Target: a band gap of 1.55 eV, within 0.10 eV. Candidates: 9 crystals of space group Cc. I calculate them one by one with AM05, in VASP 6.6.1. All structures had been relaxed with PBE first. The table gives the known mean atomic mass of every candidate.

| candidate | mean atomic mass (u) |
|---|---|
| Li2GeS3 | 30.45 |
| Li2GeSe3 | 53.90 |
| SiC2N4 | 15.45 |
| Hf2SiN4 | 63.01 |
| GaAgSeS | 72.16 |
| SiGeN2O | 28.95 |
| Lu4NbAlO10 | 61.23 |
| Ge2SiN4 | 32.77 |
| GaIn2As3 | 87.35 |

My choice follows earlier results for crystals of space group Cc, in which the band gap is mostly smaller where the mean atomic mass is higher. SiGeN2O comes first. It gives 3.60 eV. The result is above the target, so the next pick has a higher mean atomic mass. That is GaAgSeS, with 72.16 u, and it gives 0.49 eV. The last two results, joined by a straight line, point to a mean atomic mass of about 57.43 u. I pick Li2GeSe3, at 53.90 u, and get 1.58 eV. This crystal fits, which ends the search.